# How the pressure sets the Fermi velocity of ZrTiN2 (R-3m)

To find the pressure for which the Fermi velocity of ZrTiN2 (R-3m) equals 6.77 ×10⁵ m/s within 0.03 ×10⁵ m/s, we run a series of WC calculations in Quantum ESPRESSO. The geometries were taken from an earlier relaxation carried out with PBE. The choice is restricted to the settings 0, 5, 10 and 20 GPa, since runs are possible at these values only.

At 0 GPa, the starting point, the result is 6.64 ×10⁵ m/s. With the first run already at an end of the range and its value too low, there was just one direction left to go. Moving that way to 5 GPa gave 6.79 ×10⁵ m/s.

That is within the tolerance, so the search stops here. Interpolated between the runs, the exact target of 6.77 ×10⁵ m/s falls at approximately 4.33 GPa.